## Strain along [110] under uniaxial stress required for a given volume per atom in CaTiO3 (I4/mcm)

For CaTiO3 (I4/mcm), the strain along [110] under uniaxial stress is varied until the volume per atom comes to 10.933 Å³ within 0.010 Å³. Method: PET-OMAD-S, program: UPET 0.3.1. Only the settings -3, -2, -1 and 0 % are available for calculation.

A first run at 0 % gives 11.040 Å³. The value so far is too high. Since stretching a crystal usually gives it more volume, the next setting was taken on the side this indicates: -2 %, which gave 10.904 Å³. The target lies between the results at -2 % and 0 %, so -1 % is taken next. It gives 10.973 Å³. No setting meets the tolerance. The target of 10.933 Å³ lies between the results for -2 % and -1 %, which are neighbouring settings, but neither result is close enough. The closest is -2 %, with 10.904 Å³. A straight line between the two results reaches the target at about -1.6 %.